Finding the pressure that gives CoAgPtRu (Pmmm) a chosen net spin moment per atom

We want to know the pressure at which CoAgPtRu (Pmmm) has a net spin moment per atom of 0.79 μB, to within 0.01 μB. The runs below were done with PBEsol in VASP. Calculations are available only at the following settings: 0, 1.5, 3 and 4.5 GPa.

We start at 0 GPa, which gives 0.85 μB.

With the first run at the edge of the range and its value too high, there is just one direction left. We continue with 3 GPa and obtain 0.79 μB.

The target is reached at 3 GPa, where the value is 0.79 μB. That took two runs altogether.